Selecting among crystals of space group R-3m by maximum zone-centre phonon frequency without LO shift

Out of 8 crystals of space group R-3m, one with a maximum zone-centre phonon frequency without LO shift of 330 cm⁻¹ is wanted, within 9 cm⁻¹. The maximum zone-centre phonon frequency without LO shift of each candidate is calculated separately, with MACE-MPA-0 in MACE.

The following table gives the mean atomic mass of every candidate. These values are known beforehand.

| candidate | mean atomic mass (u) |
|---|---|
| Al4WC5 | 35.2 |
| NbMo | 94.4 |
| Eu2Al3In | 83.3 |
| In2CN | 63.9 |
| ZrTaSi2 | 82.1 |
| Li4GaIn2As | 50.3 |
| Al2AsP | 40.0 |
| ZrTaNb2N4 | 64.3 |

The selection is guided by a trend seen in earlier results for crystals of space group R-3m: a higher mean atomic mass mostly comes with a lower maximum zone-centre phonon frequency without LO shift.

Starting with NbMo, the calculated maximum zone-centre phonon frequency without LO shift is 239 cm⁻¹.

Since the value is too low, the next choice is ZrTaSi2, with a lower mean atomic mass of 82.1 u. The result is 347 cm⁻¹.

A linear estimate puts the target at a mean atomic mass of about 84.0 u. Of the remaining crystals, Eu2Al3In comes closest with 83.3 u, and its calculation gives 262 cm⁻¹.

Summary of the search: no match was found. The mean atomic mass of the wanted crystal is expected to lie between 82.1 u and 83.3 u, based on the values obtained so far and the selection rule. The untried candidates all fall outside this range. The closest computed value is 347 cm⁻¹, for ZrTaSi2.